Which strain along [001] under uniaxial stress brings the band gap of WMoTe2Se2 (Imm2) to 0.614 eV, within 0.005 eV? PBE calculations in CP2K are made at several settings to find out. Geometries were taken from a prior relaxation with PBE+D3(BJ). Runs are available only at 0, +1, +2 and +3 %.

Starting at 0 % gives a value of 0.645 eV. The starting setting lay at the limit of the range, and its value exceeded the target. All remaining candidates lay on one side of it. +2 % was tried next and gave 0.577 eV. By a straight line through the two latest values, the target lies at about +0.9 %. At +1 %, the nearest setting, the result is 0.612 eV. This lies within the tolerance of the target, so the search ends.